Which of the 12 crystals that contain magnesium reaches a formation energy of -1.368 eV/atom, within 0.100 eV/atom? The candidates are calculated in turn with LDA, using CP2K.

The following table gives the volume per atom of the candidates, as obtained in earlier calculations.

| candidate | volume per atom (Å³) |
|---|---|
| Mg5ZnO6 (R3) | 11.70 |
| Mg3HgF8 (Pmmm) | 12.28 |
| Mg2SiO4 (I4/mmm) | 8.99 |
| Mg6SeS5 (P3m1) | 22.98 |
| MgZr2O5 (Cmcm) | 13.13 |
| Mg2Cd (antifluorite) | 24.32 |
| MgZn2CdO4 (P3m1) | 12.57 |
| MgSn2O3 (P4/nmm) | 16.69 |
| MgAgAs (half-Heusler) | 19.55 |
| Mg5Al3 (C2) | 19.74 |
| Mg2Sb (antifluorite) | 27.67 |
| MgCdO2 (P4/nmm) | 11.25 |

For crystals that contain magnesium, earlier results indicate that a larger volume per atom mostly goes with a higher formation energy, and the choice of candidates is guided by this.

The first candidate is MgCdO2, and its formation energy comes out as -1.931 eV/atom.

This is too low, so a crystal with a larger volume per atom is chosen next: MgZr2O5, with a volume per atom of 13.13 Å³. It gives -3.509 eV/atom.

Against expectation, the result for MgZr2O5 is further from the target than before. Other factors besides the volume per atom must play a role. We continue. Since the value lies below the target, Mg6SeS5 follows, with its larger volume per atom of 22.98 Å³. It yields -1.389 eV/atom.

The result falls within the tolerance, and the search among the crystals stops here after three runs.